The goal is to find, among 12 crystals that contain titanium, a crystal with a minimum direct gap of 2.8 eV. A deviation of 0.2 eV is accepted. The minimum direct gap of each candidate is computed separately with GLLB-SC in GPAW. Before these calculations, all structures had been relaxed with PBEsol.

The table below lists the mean atomic mass of each candidate, which is already known.

| candidate | structure | mean atomic mass (u) |
|---|---|---|
| HfTiSe4 | I4_1/amd | 90 |
| Ba2ZrTiO6 | Fm-3m | 51 |
| TiO2 | C2/m | 27 |
| HfTi3O8 | Cmmm | 38 |
| CaTiO3 | Amm2 | 27 |
| Ti3SnSe8 | P-4 | 75 |
| Sr2TiPbO6 | P4mm | 53 |
| TiCu4S4 | I-42m | 48 |
| Hf2TiSiO8 | I-4m2 | 47 |
| Ti2GeO6 | C222 | 29 |
| TiCoSb | half-Heusler | 76 |
| ZrTiPb2O6 | R3m | 65 |

For crystals that contain titanium, earlier results link the mean atomic mass and the minimum direct gap. Where the mean atomic mass is higher, the minimum direct gap is mostly smaller. This guides the selection.

1. The search begins with TiO2, which gives a minimum direct gap of 5.2 eV.
2. The result exceeds the target. So we choose Sr2TiPbO6, whose mean atomic mass is higher at 53 u. Its result is 2.8 eV.

This crystal fulfils the target of 2.8 eV. The search is complete.